For AlGa4InAs2P4 (Cm), the goal is a mean nearest-neighbour distance of 2.401 Å, with a tolerance of 0.002 Å. The setting to vary is the biaxial strain in the (100) plane, and each run is a MACE-MPA-0 calculation in MACE. The available runs cover -2, -1, 0, +1 and +2 % and nothing in between.

At 0 %, the first calculation yields 2.414 Å. So far the result is too high, and stretching a crystal usually moves its atoms apart. That points the search toward -1 %, where the value becomes 2.402 Å. That meets the target: at -1 %, the value is 2.402 Å, after two runs in all.